We look for a maximum zone-centre phonon frequency without LO shift of 896 cm⁻¹, within 30 cm⁻¹, among 15 crystals of three elements. One crystal is calculated at a time. The method is PBEsol, and the program is VASP 6.6.1. The following values of the mean nearest-neighbour distance were calculated earlier. There is one per candidate.

| candidate | mean nearest-neighbour distance (Å) |
|---|---|
| LuInN2 (I4_1/amd) | 2.3084 |
| NbAlFe2 (Heusler) | 2.5321 |
| VInO4 (I4_1/amd) | 1.7825 |
| Al4CuIr (I422) | 2.5455 |
| Li3PO4 (Pmn2_1) | 1.6932 |
| Al2GaN3 (Immm) | 2.0303 |
| CoPtSi2 (Pmc2_1) | 2.2905 |
| ZnHgSe2 (P-4m2) | 2.5069 |
| HfSnO4 (Cmmm) | 2.0729 |
| Li4Br3Cl (Pm-3m) | 2.6664 |
| Li2InCd (F-43m) | 2.8841 |
| SrHfSe3 (cubic perovskite) | 2.7857 |
| AlIn3O6 (R3) | 1.9963 |
| Rb2HgO2 (I4/mmm) | 2.2869 |
| ZnNi2Pb (Heusler) | 2.6398 |

For crystals of three elements, earlier data link mean nearest-neighbour distance and maximum zone-centre phonon frequency without LO shift in opposite directions. A larger mean nearest-neighbour distance mostly comes with a lower maximum zone-centre phonon frequency without LO shift. The search follows this link. The search starts with Li2InCd. The result is 320 cm⁻¹. This is too low. So a crystal with a smaller mean nearest-neighbour distance is next: HfSnO4, with 2.0729 Å. It gives 769 cm⁻¹. A linear estimate from the last two results points to a mean nearest-neighbour distance near 1.8435 Å. The closest remaining candidate is VInO4 (1.7825 Å). Its result is 908 cm⁻¹. This matches the target of 896 cm⁻¹ within the tolerance. The search ends with this crystal.